Which of 13 silicon-doped crystals has a substitution energy of 2.6 eV, within 0.1 eV? We calculate the substitution energy with SevenNet-l3i5 in SevenNet, one candidate at a time.

Here is the change in volume per atom of each candidate, as found in earlier calculations.

```
candidate    crystal structure                      defect  change in volume (%)
ScAl2              cubic Laves  Si-doped, cell of 24 atoms                 −1.34
ZnAg2GeTe4                 I-4  Si-doped, cell of 32 atoms                 −0.68
TiAl6Mo                 P4/mmm  Si-doped, cell of 32 atoms                 −0.78
AlFeCo2                Heusler  Si-doped, cell of 32 atoms                 −0.71
Al2SbP                   P-4m2  Si-doped, cell of 32 atoms                 −1.46
Sb                        R-3m  Si-doped, cell of 32 atoms                 −1.53
Ga5BP6                    P3m1  Si-doped, cell of 36 atoms                  0.55
TiC                  rock salt  Si-doped, cell of 54 atoms                  2.05
C                      diamond  Si-doped, cell of 32 atoms                  4.11
AlInSbP                     Cm  Si-doped, cell of 24 atoms                 −0.40
ZnSnP2                   P-4m2  Si-doped, cell of 32 atoms                  0.48
Al5InSb3As3               P3m1  Si-doped, cell of 48 atoms                 −1.14
Nb3Ga                    Pm-3n  Si-doped, cell of 32 atoms                 −0.47
```

Earlier results give us a rule of thumb for silicon-doped crystals. When the change in volume per atom is larger, the substitution energy is mostly higher too. This guides which candidate we try. First candidate: Si-doped Al5InSb3As3. Its substitution energy is 0.7 eV. This is too low, so we go to a crystal with a larger change in volume per atom. That is Si-doped Ga5BP6, with 0.55 %. Its result is 1.4 eV. A straight line through the last two results puts the target at a change in volume per atom of about 3.45 %. Of the crystals left, Si-doped C comes nearest, at 4.11 %. It gives 4.5 eV. Draw a straight line through the last two results. It reaches the target near a change in volume per atom of 1.93 %. The closest remaining candidate is Si-doped TiC (2.05 %), and it gives 2.6 eV. This is the crystal we were looking for.